One candidate at a time, r2SCAN+D3(BJ)-ATM calculations in the unnamed plane-wave code give the volume per atom of 11 crystals that contain arsenic, until one reaches 21.59 Å³ within 0.30 Å³.

For all candidates, the mean atomic mass is known beforehand:

```
candidate	mean atomic mass (u)
Al2AsP (Pmn2_1)	39.96
Ga2InAs3 (Imm2)	79.84
Ga4In4BiSb3As4 (R3m)	100.76
La5As4P (Immm)	102.52
Ga3SbAs2 (I-4m2)	80.13
AlIn5Sb4As2 (Cm)	103.16
Zn3Al3SbAs2Se3 (Cm)	65.47
Al2SbAs (P3m1)	62.66
Ga2AsP (Pmn2_1)	61.34
Nb2AsP (Imm2)	72.93
In2AsP (Pmn2_1)	83.88
```

Earlier results for crystals that contain arsenic show that those with a higher mean atomic mass mostly have a larger volume per atom. The search uses this to choose the next candidate.

The first candidate is Zn3Al3SbAs2Se3, with a volume per atom of 23.59 Å³.

Since the value is above the target, a crystal with a lower mean atomic mass is chosen next. This is Al2SbAs, at 62.66 u, and it gives 25.79 Å³.

Against expectation, Al2SbAs moves the result away from the target. Since mean atomic mass does not account for everything, the search proceeds. Since the value is above the target, a crystal with a lower mean atomic mass is chosen next. This is Al2AsP, at 39.96 u, and it gives 21.46 Å³.

With this value inside the tolerance, the crystal is the one sought, and the workflow finishes after three runs.